At which pressure does the volume per atom of Cs3Sb2Cl9 (P321) come to 28.00 Å³, within 0.40 Å³? The question was answered with PBEsol calculations carried out in GPAW. Runs are available at 0, 2, 4, 6 and 8 GPa and at no other settings, which means the setting in question can only be one of these.

Starting at 0 GPa, the calculation gives 32.29 Å³. It is known that pressure lowers the volume per atom. With the current value too high, this pointed the search toward 4 GPa, and the run there gave 27.03 Å³.

Because the target lies between the values found at 0 GPa and 4 GPa, the next setting is 2 GPa, where the result is 28.86 Å³. Here the search stops short of success: the target 28.00 Å³ lies between the results for 2 GPa and 4 GPa, with no setting in between, and neither result is within the tolerance. The closer one is 2 GPa, at 28.86 Å³, and linear interpolation suggests about 2.9 GPa.